Target: a band gap of 1.544 eV, within 0.070 eV, among 11 crystals of three elements. Calculations are HSE06@PBE in GPAW 26.7.0, one candidate per run. All geometries come from an earlier relaxation with rev-vdW-DF2. The table below gives the mean atomic mass of each candidate, which I already had.

| candidate | mean atomic mass (u) |
|---|---|
| WTeSe (P3m1) | 130.1 |
| ZnPb2O3 (P4mm) | 88.0 |
| InPO3 (R3m) | 38.8 |
| CdSn3S4 (C2/m) | 74.6 |
| MgSn3O4 (Amm2) | 55.6 |
| InB2N3 (P6_3/mcm) | 29.7 |
| Sn4SeS3 (Imm2) | 81.2 |
| ZnSnO2 (P4/nmm) | 54.0 |
| Hf3Se2S4 (P3m1) | 91.3 |
| In2NCl (Pmn2_1) | 69.8 |
| MgGeO2 (Cm) | 32.2 |

Earlier results for crystals of three elements show that those with a higher mean atomic mass mostly have a smaller band gap. I use this to choose the next candidate.

First run: ZnSnO2, with a band gap of 1.915 eV.

Too high. I moved to In2NCl, whose mean atomic mass is higher (69.8 u), and got 1.560 eV.

That matches 1.544 eV within tolerance, so I have my crystal.